**Dependence of the density of Nd2O3 (P-3m1) on the strain along [0001] under uniaxial stress**

Calculations with PBEsol, performed in VASP, are used to find the strain along [0001] under uniaxial stress at which Nd2O3 (P-3m1) has a density of 7.83 g/cm³, allowing a deviation of 0.01 g/cm³. Calculations are available only at the settings -2.25, -1.5, -0.75 and 0 %.

The first run, at 0 %, gives 7.74 g/cm³. At this stage the value was too low. It is known that stretching a crystal usually lowers its density. The search therefore turned to −0.75 %, and the result was 7.77 g/cm³.

A straight line through the last two runs reaches the target at about −2.25 %. The nearest available setting is −2.25 %, which gives 7.83 g/cm³. That result is within the tolerance, and the search is complete after three runs.

All of the runs described so far are collected in the following table in the order in which they were made.

| strain (%) | density (g/cm³) |
|---|---|
| 0 | 7.74 |
| −0.75 | 7.77 |
| −2.25 | 7.83 |